Matching a desired band gap within crystals that contain arsenic

We search 11 crystals that contain arsenic for a band gap of 0.9 eV within 0.1 eV. The band gap of each candidate is calculated separately with AM05 in VASP. The crystal structures had been relaxed beforehand with a different method, PBE. For all candidates, the mean atomic mass is known in advance, as listed below.

```
candidate        structure  mean atomic mass (u)
Al4GaAs5              Imm2                  55.2
Ga3SbAs2             I-4m2                  80.1
LiBeAs              P4/nmm                  30.3
LiCoAs              P4/nmm                  46.9
AlGaIn6Sb4As4           Pm                  98.3
AlGa4Sb3AsP             P1                  77.7
Mg2As2O7              C2/m                  28.2
NiOs3Sb3As5             Pm                 114.1
BAs            zinc blende                  42.9
Al2In5As3P4            R3m                  69.8
NiCu3Sb3As5             Pm                  82.4
```

Earlier results are available for crystals that contain arsenic. They show that the band gap mostly falls as the mean atomic mass rises, so a higher mean atomic mass points to a smaller band gap. This guides the selection.

Starting with LiCoAs, the result is 0.0 eV. This result is too low, so the next candidate should have a lower mean atomic mass. It is LiBeAs, with a mean atomic mass of 30.3 u, and gives 0.9 eV. The result agrees with the target of 0.9 eV within the tolerance. This crystal is the one looked for.